# Finding the share of Cl replaced by I that gives KCl (rock salt) the wanted refractive index

To find the share of Cl replaced by I that brings the refractive index of KCl (rock salt) to 1.722, within a tolerance of 0.009, a sequence of PBEsol calculations was run with VASP 6.6.1. Calculations are available only at 0, 25, 50, 75 and 100 %, so the answer has to be drawn from these settings.

A calculation at 50 % provides the starting value of 1.627. The first value undershoots, and to learn which way to proceed a run at 25 % is added, which gives 1.584.

Reversing direction after a step the wrong way, the search continues at 75 % and obtains 1.671. The last step did not go far enough, so the search advances to 100 %, obtaining 1.717. As this result falls within the tolerance around the target of 1.722, the search stopped at this point.